Here I try to find, out of 11 crystals of space group Pm that contain arsenic, one whose band gap is 0.77 eV within 0.06 eV. Each candidate is calculated separately with SCAN in VASP 6.6.1. The crystal structures had been relaxed with PBEsol before these calculations. Below, the candidates are listed with their known mean atomic mass.

```
candidate    mean atomic mass (u)
AlGa2InAs4                  72.62
In6Sb3As2P                 102.92
AlGa5As3P3                  57.77
Al2Ga2AsP3                  45.16
ScTaAlAs                    81.95
Al3InAs3P                   56.44
GaInSbAs                    95.31
Al2GaIn2As5                 72.79
AlIn3As3P                   78.40
AlSb3As3P                   81.00
GaB2AsN4                    27.79
```

I chose candidates with this in mind: among crystals of space group Pm that contain arsenic, earlier results show that the band gap is mostly smaller where the mean atomic mass is higher.

For AlIn3As3P, the first candidate, I get 0.70 eV.

Since the value is below the target, I choose Al2GaIn2As5, whose mean atomic mass is lower at 72.79 u. Its result is 0.69 eV.

The result for Al2GaIn2As5 moved away from the target, against the rule of thumb, so the mean atomic mass is not all that counts. I continue the search. Since the value is below the target, I choose AlGa2InAs4, whose mean atomic mass is lower at 72.62 u. Its result is 0.80 eV.

It matches the target of 0.77 eV, so the search ends with this crystal.